Pressure at which NbAl6W (P4/mmm) attains the wanted volume per atom

At which pressure does the volume per atom of NbAl6W (P4/mmm) come to 14.78 Å³, within 0.07 Å³? This is answered by r2SCAN+SOC calculations carried out in the unnamed code. Calculations can be carried out only at 0, 4, 8, 12 and 16 GPa.

A first run is made at 4 GPa, giving 14.92 Å³.

It is known that pressure lowers the volume per atom. With the current value too high, 8 GPa was therefore chosen next, and 14.57 Å³ was obtained. The target of 14.78 Å³ is bracketed by the adjacent settings 4 GPa and 8 GPa, neither of which is close enough. The best available result is therefore 14.92 Å³, from 4 GPa. A straight line between the two results reaches 14.78 Å³ at approximately 5.6 GPa.